This entry searches 13 crystals of four elements for one whose minimum direct gap is 1.79 eV to within 0.20 eV. Candidates are calculated one after another with HSE06, using VASP 6.6.1. Before these calculations, each structure was relaxed with r2SCAN. The following table lists the candidates with the mean atomic mass of each, taken as known.

```
candidate   structure  mean atomic mass (u)
CuBC4N4         P-43m                  17.8
TiCdCu2Te4      I-42m                  99.7
Al2GaInSb4        R3m                  90.7
CaLa2TiO6         R-3                  46.2
Mg3Si2GeN6       P31m                  23.8
CuAgC4N6         Amm2                  25.3
AlGa2Sb2P        P3m1                  73.5
BaHfTi2O7        Imma                  47.6
GaInAg2S4       I-42m                  66.1
GaInCdO4         Imma                  51.6
ScAlCO           R-3m                  25.0
MgSnPbS3         P3m1                  74.4
Zn2GePb2O8       C2/m                  57.4
```

Earlier results for crystals of four elements show that those with a higher mean atomic mass mostly have a smaller minimum direct gap, and this guides the choice of candidates. The calculation for AlGa2Sb2P, the first candidate, yields a minimum direct gap of 0.78 eV. To bring the result up, a crystal with a lower mean atomic mass is needed, and Zn2GePb2O8, with a mean atomic mass of 57.4 u, gives 1.87 eV. With this the result falls inside the tolerance, which identifies the crystal that was looked for.